This section searches 8 crystals of space group Cm for a band gap of 1.48 eV, within 0.06 eV. Calculations are done individually with VASP 6.6.1, using optB86b-vdW. The input structures were relaxed with PBEsol prior to this work.

Candidates and their known mean atomic masses:

```
candidate,mean atomic mass (u)
GaInSb2,107.0
Ta5WN6,97.7
AlGa3In2P6,54.3
Mg3Cd4Te6Se,97.7
TaNb3O10,44.3
Al3AsP2,36.3
ZnCd2HgSe4,100.8
HfTi,113.2
```

Among crystals of space group Cm, a higher mean atomic mass has mostly been found together with a smaller band gap in earlier results. This trend is used to select candidates.

First run: ZnCd2HgSe4, with a band gap of 0.00 eV. Below target. Next is Al3AsP2, with a lower mean atomic mass (36.3 u). Result: 1.46 eV. This meets the target of 1.48 eV, so the search ends with this crystal after two runs.